### Picking a candidate from crystals of four elements with a given volume per atom

We have 10 crystals of four elements and want the one whose volume per atom is 11.706 Å³, give or take 0.400 Å³. Each candidate is calculated separately with PBEsol in the unnamed plane-wave code. The mean atomic mass is already known for every candidate, as listed below.

| candidate | structure | mean atomic mass (u) |
|---|---|---|
| Ba6SiSnO10 | I-42m | 62.8 |
| Lu2NiSiS6 | P4/mmm | 62.9 |
| ZnCdHg4Se6 | Cm | 121.2 |
| TaNbAl2O8 | Cm | 38.0 |
| Li2HIO | Pnma | 31.6 |
| Zr3Al2MoN2 | P3m1 | 56.5 |
| ZrTiSi2Ge2 | C2 | 56.8 |
| AlGaInP3 | P1 | 50.7 |
| Na2GaNiF7 | Imma | 27.9 |
| La2TiGaO6 | P4/mmm | 49.1 |

Looking at earlier results for crystals of four elements, the ones with a higher mean atomic mass mostly show a larger volume per atom, so the mean atomic mass serves as a guide in the choice.

First up is ZnCdHg4Se6, with a volume per atom of 27.511 Å³. To bring the value down, the next candidate needs a lower mean atomic mass. That is TaNbAl2O8, with 38.0 u, which gives 11.763 Å³. So this crystal is the one, found after two runs.